### Finding the pressure that gives GaIn2Sb2As (P3m1) a chosen mean nearest-neighbour distance

The aim is to find the pressure at which GaIn2Sb2As (P3m1) has a mean nearest-neighbour distance of 2.618 Å, to within 0.005 Å. Each trial setting is calculated with PBE using VASP. Runs are available at 0, 1.5, 3, 4.5 and 6 GPa and at no other settings.

At 0 GPa, the starting point, the calculation yields 2.696 Å. The value obtained so far is too high. Since pressure usually brings the atoms closer together, the next run uses 1.5 GPa, which gives 2.667 Å. Fitting a straight line through the last two runs, we expect the target near 4.0 GPa. The closest setting available is 4.5 GPa, and there the result is 2.620 Å. This is within the tolerance, so the search is complete.